Target: a band gap of 4.3 eV for GaN (zinc blende), within 0.2 eV. Setting varied: share of Ga replaced by B. Method: DD-r2SCANH in VASP 6.6.1. The crystal structures were relaxed with HSE06 before these calculations. The data set covers 0, 25, 50, 75 and 100 % and no other settings.

At 100 %, the first run gives 6.6 eV. The first result, from an end setting, was too high. Settings on one side are all that is left. We try 50 % next. The result is 4.9 eV.

The last two runs give a linear estimate of about 32 %. The next run is at 25 %, the nearest available setting. It gives 4.3 eV. This is within the tolerance. The search ends here.